The question was at which biaxial strain in the (001) plane the in-plane stress of AlGa5N6 (Cm) reached −3.06 GPa, within 0.60 GPa. We answered it with PBEsol calculations in VASP. Runs were possible only at -1.6, -0.8, +0.8 and +1.6 %.

The search began at −1.6 %, which gave −6.00 GPa. More stretching needs more tensile stress. The value so far was too low, so this fixed the side to search. We ran +0.8 % and obtained 2.79 GPa.

The linear estimate from the last two runs was about −0.80 %. The nearest setting we could use was −0.8 %. There the value was −2.93 GPa. This was within the tolerance. The search stopped.

The runs were as follows, in order.

```
strain (%)  in-plane stress (GPa)
−1.6                        −6.00
0.8                          2.79
−0.8                        −2.93
```